Here I look among 13 crystals that contain copper for one with a lattice thermal conductivity at 300 K of 6.63 W/(m K) within 0.80 W/(m K), calculating each candidate in turn with PET-OMat-S in UPET 0.3.1.

For every candidate the mean atomic mass is known beforehand:

| candidate | mean atomic mass (u) |
|---|---|
| Cu2ZnSnSe4 (I-4) | 78.38 |
| Li2CuSb (F-43m) | 49.80 |
| Cu2ZnSnS4 (P-42c) | 54.93 |
| ScIn2Cu3O6 (C2/m) | 46.77 |
| GaCuHg2Se4 (I-4) | 106.29 |
| InCuO2 (R-3m) | 52.59 |
| LaCuO2 (R-3m) | 58.61 |
| ZnCu2GeSe4 (I-4) | 72.62 |
| CuSbS2 (Pnma) | 62.36 |
| GaIn2Cu3O6 (C2/m) | 48.83 |
| GaCuHg2S4 (I-4) | 82.84 |
| CuScO2 (P6_3/mmc) | 35.12 |
| CuScO2 (R-3m) | 35.12 |

I choose using a trend from earlier results for crystals that contain copper: where the mean atomic mass is higher, the lattice thermal conductivity at 300 K is mostly lower. I start with GaIn2Cu3O6, whose lattice thermal conductivity at 300 K comes out as 11.87 W/(m K). The result is above the target. Next I try CuSbS2, whose mean atomic mass is higher (62.36 u), and obtain 2.49 W/(m K). Linear estimate: a mean atomic mass of about 56.39 u. Among the remaining crystals Cu2ZnSnS4 is closest, with 54.93 u, and I find 7.16 W/(m K). This crystal is the answer, and I need no further candidates.